# Determination of the biaxial strain in the (010) plane at which WSnO4 (Pnna) attains a specified mean nearest-neighbour distance

The mean nearest-neighbour distance of WSnO4 (Pnna) is to be brought to 1.904 Å, within 0.001 Å, by adjusting the biaxial strain in the (010) plane. Each run is a PBEsol calculation in VASP. The settings open to calculation are restricted to -2.4, -1.2, 0, +1.2 and +2.4 %.

A first run at 0 % gives 1.912 Å. With the value too high and only one run available, the direction is unknown, and a second run at -2.4 % returns 1.920 Å.

A straight line through the last two runs reaches the target at about +2.4 %. The nearest available setting, +2.4 %, gives 1.904 Å. That result lies within the tolerance, and the search is complete.